The question is which of 11 crystals that contain aluminium has a transverse speed of sound within 0.070 km/s of 3.166 km/s. r2SCAN calculations in the unnamed plane-wave code are done for one candidate at a time.

The following table gives the known mean atomic mass of every candidate.

| candidate | structure | mean atomic mass (u) |
|---|---|---|
| Al4NiPt2Ru | Pmmm | 82 |
| TiAl2Cu | P-6m2 | 41 |
| Al5Ga3As4N4 | Cm | 44 |
| Sc4AlInN6 | C2/m | 34 |
| AlIn2Fe3Co6 | Immm | 65 |
| Hf3AlC2 | P6_3/mmc | 98 |
| Al4GaInN6 | Cm | 31 |
| Al3AsPN | P3m1 | 33 |
| TiAl2Cu | P4/mmm | 41 |
| AlRu2Si | P4/mmm | 64 |
| AlIn3N4 | R-3m | 53 |

Earlier results for crystals that contain aluminium show that those with a higher mean atomic mass mostly have a lower transverse speed of sound. This was used to guide the choice.

TiAl2Cu (P4/mmm) is calculated first. Its transverse speed of sound is 4.206 km/s.

The value is above the target, and AlIn2Fe3Co6, with a higher mean atomic mass of 65 u, is tried next. It gives 3.166 km/s.

This is the crystal being searched for, and the search ends after two runs.